The question here is the thickness of a film with (010) faces at which VW2N3 (Amm2) attains a density of states near the Fermi level of 0.498 states/eV per atom, within 0.001 states/eV per atom, and it is answered by calculations with PBE in VASP. Runs could be performed at 4.3, 5.7, 7.1 and 8.5 Å and at no other settings.

The first run, at 8.5 Å, gives 0.496 states/eV per atom.

With the first run placed at the extreme end of the range and its result too low, the search could only move in one direction. 5.7 Å was therefore tried next, giving 0.630 states/eV per atom.

With the target bracketed by the runs at 5.7 Å and 8.5 Å, the next choice is 7.1 Å. It gives 0.498 states/eV per atom.

That result is within the tolerance, and no further runs were needed.